## Adjustment of share of I replaced by Cl for a prescribed mean nearest-neighbour distance of MgI2 (CdI2 type)

Sought: the share of I replaced by Cl that gives MgI2 (CdI2 type) a mean nearest-neighbour distance of 2.9262 Å, within 0.0200 Å. All runs were made with r2SCAN+D3(BJ) in GPAW. No settings other than 0, 16.7, 83.3 and 100 % were considered in the calculations.

The search is started at 83.3 %, where 2.5320 Å is obtained. The value is too low. Since one run does not show which way to go, a second run is made at 0 %. It gives 2.9227 Å. This value lies within the tolerance, so the search was concluded after two runs.